The search concerns InAgSi2O6 (I-42m) and asks which pressure brings its mean nearest-neighbour distance to 1.895 Å, within 0.001 Å. The answer is obtained from r2SCAN calculations in VASP 6.6.1. Calculations are available only at 0, 4, 8 and 12 GPa.

The search begins at 0 GPa, where the result is 1.912 Å. The value obtained so far is too high. Since pressure usually brings the atoms closer together, the next setting is 4 GPa, which gives 1.904 Å. On a linear estimate from the last two points, the target would be met at about 8.5 GPa. A run at 8 GPa, the nearest setting available, gives 1.895 Å. The result meets the target of 1.895 Å within the tolerance, so the search stops after three runs.

A complete list of the runs, in the order in which they were made, is given in the table below.

```
pressure (GPa),mean nearest-neighbour distance (Å)
0,1.912
4,1.904
8,1.895
```